Electron affinity of GeS (Pnma) as a function of number of layers

The question is which number of layers brings the electron affinity of GeS (Pnma) to 3.775 eV, with a tolerance of 0.010 eV. It is answered with rev-vdW-DF2 calculations in Quantum ESPRESSO. Only the following settings can be computed: 1, 2, 3 and 4 layers.

The first run, at 2 layers, gives 3.701 eV.

This is below the target, and one run does not show which direction raises it, so a second run is made at 3 layers. It gives 3.777 eV. This run is within the tolerance. No further settings are tried.